At which pressure does the minimum direct gap of AlB3N4 (Imm2) reach 2.63 eV, within 0.01 eV? Calculations with rev-vdW-DF2 in VASP answer this. Before these calculations, PBE+D3(BJ) relaxes the crystal structures. Only the settings 0, 1.5, 3 and 4.5 GPa are available for calculation.

The first run, at 0 GPa, gives 2.72 eV.

No setting lies past the first one, and that first run gives a value that is too high. The search therefore turns to the remaining side and tries 1.5 GPa, which produces 2.63 eV. This one is within the tolerance, and the search finishes.